Finding a target electron affinity among films with (110) faces

Among 14 films with (110) faces, we look for one whose electron affinity equals 1.618 eV, within 0.100 eV, calculating one candidate after another with PBE in GPAW.

From earlier calculations, the band gap of every candidate is already known:

| candidate | crystal structure | film | band gap (eV) |
|---|---|---|---|
| Hg3TeS2(110) | – | 7 Å, S at the surface | 0.38 |
| Zn3TeSe2(110) | – | 12 Å, Te at the surface | 1.35 |
| TiPtSi(110) | half-Heusler | 10.4 Å | 0.16 |
| SiC(110) | zinc blende | 10.9 Å, H-capped | 1.81 |
| InHO2(110) | Pmn2_1 | 13.6 Å | 1.39 |
| Li2BrCl(110) | P4/mmm | 5.3 Å | 5.30 |
| ZnSe2(110) | Pa-3 | 6.7 Å | 0.74 |
| Sb4Te3Se3(110) | C2/m | 7.0 Å | 0.85 |
| Ba2YTaO6(110) | Fm-3m | 6.0 Å | 2.15 |
| GaCuSe2(110) | I-42d | 6.0 Å | 0.77 |
| LiInTe2(110) | I-42d | 6.9 Å | 1.66 |
| Mg5Zn2O7(110) | – | 10 Å, Zn at the surface | 1.15 |
| Mg3ZnO4(110) | P4/mmm | 4.3 Å | 2.27 |
| Si(110) | diamond | 13.6 Å, H-capped | 0.94 |

The choice follows a trend in earlier results for films with (110) faces: where the band gap is larger, the electron affinity is mostly smaller. A calculation on TiPtSi(110) opens the search and returns 4.048 eV. The result lies above the target. We move to a larger band gap and take Mg3ZnO4(110) (2.27 eV), which yields 2.662 eV. This is too high, so the next candidate has a larger band gap: Li2BrCl(110), at 5.30 eV. It gives 1.673 eV. This crystal is the one the search looks for, so the search ends here.